### Volume per atom of ZrHf2TiO8 (Pm) as a function of strain along [010] under uniaxial stress

We want the strain along [010] under uniaxial stress at which ZrHf2TiO8 (Pm) has a volume per atom of 11.101 Å³, give or take 0.009 Å³. I used PBEsol in VASP to find it. Any run would have to use one of -1.6, -0.8, 0, +0.8 and +1.6 %.

At 0 %, the first result is 11.030 Å³. Right now the value is too low. Since stretching a crystal usually gives it more volume, I moved to +1.6 %. The value there is 11.121 Å³.

Since the target falls between 0 % and +1.6 %, I tried +0.8 %. That gives 11.075 Å³. Between the neighbouring settings +0.8 % and +1.6 %, the result passes through 11.101 Å³. Neither of them lands within the tolerance, though. +1.6 % comes closest, with 11.121 Å³. If the result changed linearly between them, the target would sit at roughly +1.25 %.

I have put every run in the table below, in order.

| strain (%) | volume per atom (Å³) |
|---|---|
| 0 | 11.030 |
| 1.6 | 11.121 |
| 0.8 | 11.075 |